### Which of the crystals that contain caesium has the required elastic constant C44

Target: an elastic constant C44 of 14 GPa, within 1 GPa, among 12 crystals that contain caesium. Candidates were calculated one by one with PBEsol in VASP 6.6.1. For each candidate, the volume per atom from earlier calculations is as follows:

```
candidate                   volume per atom (Å³)
CsKIBr (P4mm)                               46.7
Cs2Se (P6_3/mmc)                            39.7
Cs2LiAlH6 (Fm-3m)                           14.3
Cs2PtI6 (Fm-3m)                             39.9
CsScBr3 (cubic perovskite)                  30.7
CsLaTe2 (R-3m)                              41.7
CsNa2Bi (Heusler)                           33.5
Cs4HgP2 (R-3m)                              43.1
ThCs2F6 (P-62m)                             18.9
Cs2Pb2O3 (R-3m)                             26.8
Cs2YAgI6 (Fm-3m)                            41.8
CsAg2PS4 (I-42m)                            23.3
```

For crystals that contain caesium, earlier results show that a larger volume per atom mostly goes with a lower elastic constant C44. The choice of candidate follows this. First up is CsAg2PS4: its elastic constant C44 comes out at 4 GPa. Below the target, hence a smaller volume per atom: Cs2LiAlH6, with 14.3 Å³, gives 30 GPa. A straight line through the last two results puts the target at a volume per atom of about 19.8 Å³. Of those left, ThCs2F6 comes nearest (18.9 Å³), and it gives 14 GPa. So this is the one, and the search is complete after three runs.